For WMo3S8 (P-6m2), an effective electron mass of 0.61 mₑ is targeted, with a tolerance of 0.01 mₑ. The biaxial strain in the (0001) plane is varied, and each setting is calculated with PBE in CP2K. Before these calculations, all structures were relaxed with PBE+D3(BJ). The calculations are available only at the following settings: -2, -1, 0 and +2 %.

Starting at 0 %, the calculation returns 0.59 mₑ. The first value falls below the target. A second run at −1 % is needed to find the direction, and it gives 0.54 mₑ.

The change led away from the target. Reversing direction, the next run is at +2 %. It gives 0.61 mₑ. This value is within the tolerance. The search ends after three runs.